### A target density of states near the Fermi level among crystals that contain cobalt

We search 12 crystals that contain cobalt for a density of states near the Fermi level of 0.784 states/eV per atom, within 0.040 states/eV per atom, calculating one candidate after another with vdW-DF as implemented in SIESTA. We used crystal structures relaxed earlier with PBEsol. The mean atomic mass is already known for each candidate and is listed below.

```
candidate            mean atomic mass (u)
KYCo2O6 (P4/mmm)                     34.2
La2HfCoO6 (P4/mmm)                   61.1
MnFeCo3Ni3 (P-4m2)                   58.0
CoNi2Cu4Pt (P4/mmm)                  78.2
ZrCo2 (cubic Laves)                  69.7
Co3Si2Ge (Cmmm)                      50.9
CoNiB (Fmmm)                         42.8
CoRu2 (P-62m)                        87.0
CoNi2Si6 (P-3m1)                     38.3
Fe6CoNi (Amm2)                       56.6
CoNiRu (P2_1/m)                      72.9
CoPd (Pmma)                          82.7
```

Among crystals that contain cobalt, earlier results indicate that the mean atomic mass and the density of states near the Fermi level tend to rise together. This is used to guide the choice. The search opens with CoPd, and its density of states near the Fermi level is 1.101 states/eV per atom. That is too high, so we turn to a crystal with a lower mean atomic mass: ZrCo2, whose mean atomic mass is 69.7 u. It gives 1.205 states/eV per atom. The outcome for ZrCo2 runs against the rule of thumb, so the mean atomic mass cannot be all that matters. We proceed with the remaining candidates. Since the result is above the target, the next candidate should have a lower mean atomic mass. We pick Co3Si2Ge (50.9 u), which gives 0.836 states/eV per atom. The last two results, joined by a straight line, suggest a mean atomic mass of about 48.3 u. The closest remaining match is CoNiB, with 42.8 u, giving 0.797 states/eV per atom. That makes it the crystal the search was after, and it ends after four runs.